The density across crystals of space group Fd-3m and how to locate a target value

Here we search 12 crystals of space group Fd-3m for a density of 9.890 g/cm³ within 0.200 g/cm³. We run r2SCAN+rVV10 calculations in the unnamed plane-wave code, one candidate after the other. The table below lists the mean atomic mass of each candidate, which is already known.

| candidate | mean atomic mass (u) |
|---|---|
| Lu2Hf2O7 | 74 |
| La2Si2O7 | 41 |
| Lu2Zr2O7 | 59 |
| Lu2Ge2O7 | 55 |
| La2Zr2O7 | 52 |
| Y2Zr2O7 | 43 |
| Lu2Ti2O7 | 51 |
| In3O4 | 58 |
| Ga3O4 | 39 |
| TiO2 | 27 |
| GeO2 | 35 |
| Lu2Sn2O7 | 64 |

Among crystals of space group Fd-3m, a higher mean atomic mass has mostly gone with a higher density in earlier results. This tells us where to look first. We start with Lu2Ti2O7. Its density is 7.467 g/cm³. Since we are below the target, we move to a higher mean atomic mass. The candidate is Lu2Sn2O7 (64 u), and it gives 8.572 g/cm³. The result is below the target, so the next candidate should have a higher mean atomic mass. We take Lu2Hf2O7, whose mean atomic mass is 74 u, and get 9.859 g/cm³. So this crystal fits the target within the tolerance, and we stop here.